## Strain along [0001] under uniaxial stress required for a given mean nearest-neighbour distance of SiC (P6_3mc)

Question: at which strain along [0001] under uniaxial stress does the mean nearest-neighbour distance of SiC (P6_3mc) reach 1.8878 Å, within 0.0005 Å? Calculations with PET-OMAD-S in UPET are used to answer it. Runs are possible only at the following settings: -0.8, 0, +0.8 and +1.6 %.

The first run, at 0 %, gives 1.8861 Å.

So far the result is too low. It is known that stretching a crystal usually moves its atoms apart. The next setting is therefore +0.8 %, and it yields 1.8880 Å.

This is within the tolerance of the target, and the search stops after two runs.

Between the runs, the interpolated setting for exactly 1.8878 Å is about +0.716 %.